The runs below search 11 crystals that contain selenium for one with a minimum direct gap of 2.6 eV, within 0.1 eV. Candidates are taken in turn, and each is calculated with vdW-DF-cx in SIESTA.

Each candidate's mean atomic mass was already known, and these values are collected below.

```
candidate    structure  mean atomic mass (u)
Rb5NaSe3         P-62m                 76.36
CuBSe2           I-42d                 58.07
Sn2TeSe         Pmn2_1                111.00
In4TeSeS2           Cm                 91.25
ScCuSe2           R-3m                 66.61
AlInCu2SeS3         P1                 55.51
LiAlSe2            R3m                 47.97
H2SeO3              P1                 21.50
InSe              C2/m                 96.90
SiSe2             Ibam                 62.01
Ge4TeSe3            Pm                 81.88
```

Among crystals that contain selenium, earlier results indicate that a higher mean atomic mass mostly goes with a smaller minimum direct gap, so the search was steered by the mean atomic mass of each candidate. For H2SeO3, the first crystal tried, the result is 4.0 eV. That result is too high, so the next candidate is a crystal with a higher mean atomic mass: AlInCu2SeS3, whose mean atomic mass is 55.51 u. It gives 0.8 eV. The value falls short, so LiAlSe2 is calculated next, as its mean atomic mass of 47.97 u is lower. This gives 0.8 eV. The search ended after three runs without a match. Taken together, the results so far and the rule that guided the search point to a crystal with a mean atomic mass between 21.50 u and 47.97 u, but none of the untried candidates falls in that range. The closest result was that of H2SeO3, at 4.0 eV.